Target: a minimum direct gap of 3.851 eV ± 0.030 eV for Mg2C3 (Pnnm), by adjusting the biaxial strain in the (001) plane. Calculations: r2SCANh, VASP 6.6.1. The geometries used here were relaxed with HSE06 in a separate step. Runs are restricted to -2, -1, 0, +1 and +2 %, and no other settings can be requested.

At 0 %, the calculation gives 3.577 eV. The value is too low. With a single point the direction is unclear, so we try +1 %, which gives 3.435 eV. A straight line through the two latest runs hits the target near −1.9 %, so the next run is at −2 %. It gives 3.858 eV. That is close enough to the target of 3.851 eV, and no further runs are needed.

Below is the full list of runs described above, in chronological order.

| strain (%) | minimum direct gap (eV) |
|---|---|
| 0 | 3.577 |
| 1 | 3.435 |
| −2 | 3.858 |